Find the pressure for which the mean nearest-neighbour distance of LiCd2Ge (F-43m) is 2.9114 Å, to within 0.0030 Å. The mean nearest-neighbour distance comes from r2SCAN calculations in VASP. The available settings are 0, 1.5, 3 and 4.5 GPa. There are no runs at any other setting.

We start at 4.5 GPa. That gives 2.8684 Å.

Current value: too low. The physics says that pressure usually brings the atoms closer together, so the next setting is 3 GPa, and it yields 2.8880 Å.

A straight line through the last two runs reaches the target at about 1.2 GPa. The nearest available setting is 1.5 GPa, which gives 2.9103 Å.

Inside the tolerance. The search finishes after three runs.

All runs so far, in the sequence in which they were made, are collected below.

| pressure (GPa) | mean nearest-neighbour distance (Å) |
|---|---|
| 4.5 | 2.8684 |
| 3 | 2.8880 |
| 1.5 | 2.9103 |